For MgS (rock salt), we search for the share of S replaced by Se that gives a longitudinal speed of sound of 6.052 km/s within 0.090 km/s. The calculations use PBEsol in VASP. Only the settings 0, 50, 75 and 100 % are open to calculation.

The search begins at 75 %, where the result is 5.789 km/s.
The result falls short of the target, but one run alone does not indicate the direction. A second run at 100 % gives 5.427 km/s.
The last two runs, joined by a straight line, point to about 57 %. At 50 %, the nearest available setting, the result is 6.234 km/s.
No available setting meets the target. The neighbours 50 % and 75 % bracket 6.052 km/s, yet both miss it by more than the tolerance. 50 % comes closest, at 6.234 km/s, and linear interpolation places the target near 60 %.